This entry finds the biaxial strain in the (110) plane at which the volume per atom of Na2S (antifluorite) reaches 22.7 Å³, within 0.1 Å³. Calculations with LDA in CP2K supply each value. Only the settings -3, -1.5, 0, +1.5 and +3 % are available for this search.

Starting at −1.5 %, the calculation gives 21.4 Å³. The current value is too low. It is known that stretching a crystal usually gives it more volume. This points the search to +1.5 %, and the run there gives 22.3 Å³. The last two runs, joined by a straight line, point to about +2.8 %. The search takes +3 %, the nearest available, and obtains 22.7 Å³. This meets the target of 22.7 Å³ within the tolerance, so no further run follows.